### Search for the pressure at which CuAu2Sn (Heusler) reaches a target volume per atom

This section describes a search for the pressure that brings the volume per atom of CuAu2Sn (Heusler) to 17.146 Å³, with a tolerance of 0.040 Å³. All runs use r2SCAN in VASP. Runs are restricted to the settings 0, 2, 4 and 6 GPa.

The search is started at 2 GPa, where 17.425 Å³ is found. The value obtained so far is too high. Since pressure lowers the volume per atom, the next run is made with 4 GPa, which gives 17.147 Å³. Since 17.147 Å³, obtained at 4 GPa, is within the accepted tolerance, 4 GPa is taken as the result of the search.